A survey of crystals of space group P4/mmm in search of a wanted formation energy

Suppose we need a crystal with a formation energy of -1.65 eV/atom, within 0.10 eV/atom, from a set of 13 crystals of space group P4/mmm. Calculations with r2SCAN in VASP are done for one candidate after another.

The following table gives the mean nearest-neighbour distance of the candidates, as found in earlier calculations.

| candidate | mean nearest-neighbour distance (Å) |
|---|---|
| Ta3Ge5 | 2.8082 |
| SrAgO2 | 2.2487 |
| K3TaV2O9 | 2.0692 |
| YSc5N6 | 2.2325 |
| Al7Cu2Ru5 | 2.5558 |
| Ge2TeS | 2.8599 |
| NbCo2Ir | 2.6254 |
| Cd4Te3Se | 2.9176 |
| Sr2NbFeO6 | 2.1089 |
| Cs2HgPbBr6 | 3.0534 |
| SrMg2Pb | 3.3083 |
| Pb4Se3S | 3.0390 |
| NiRu2Si2Ge | 2.5006 |

For crystals of space group P4/mmm, a larger mean nearest-neighbour distance mostly goes with a higher formation energy, as earlier results show. We use this to choose among the candidates.

The search opens with Sr2NbFeO6, whose formation energy is -2.87 eV/atom. The value lies below the target, so the next candidate should have a larger mean nearest-neighbour distance. We choose Al7Cu2Ru5 (2.5558 Å) and obtain -0.64 eV/atom. A straight line through the last two results puts the target at a mean nearest-neighbour distance of about 2.3534 Å. Of the remaining candidates, SrAgO2 comes nearest with 2.2487 Å, and it gives -1.70 eV/atom. The result for SrAgO2, -1.70 eV/atom, is within the tolerance, so the search ends here after three runs.